Question: for which biaxial strain in its plane is the ionisation energy of CdI2 (single layer) equal to 6.42 eV, within 0.01 eV? I settle it with calculations at the WC level in SIESTA. Only the following settings can be computed: 0, +0.75, +1.5 and +2.25 %.

I start at 0 %, which gives 6.27 eV. I began with the setting at the end of the range. The value there is too low, so the remaining candidates all lie on one side, and I continue with +0.75 %, which gives 6.32 eV.

From the last two points, a straight line gives roughly +2.25 %. The closest setting I can use is +2.25 %, and it gives 6.42 eV. This is within the tolerance, so the search ends here after three runs.